Which strain along [0001] under uniaxial stress puts the density of PbTe (NiAs type) where I want it

Goal: a density of 7.77 g/cm³ for PbTe (NiAs type), within 0.01 g/cm³, by tuning the strain along [0001] under uniaxial stress. Calculations: MACE-MPA-0 in MACE 0.3.16. Runs are possible at -2, -1, 0, +1 and +2 % and at no other setting.

At -1 % the result is 7.80 g/cm³. The current value is too high, and stretching a crystal usually lowers its density. That points me to 0 %, which came out at 7.77 g/cm³. That matches 7.77 g/cm³ within tolerance. Done.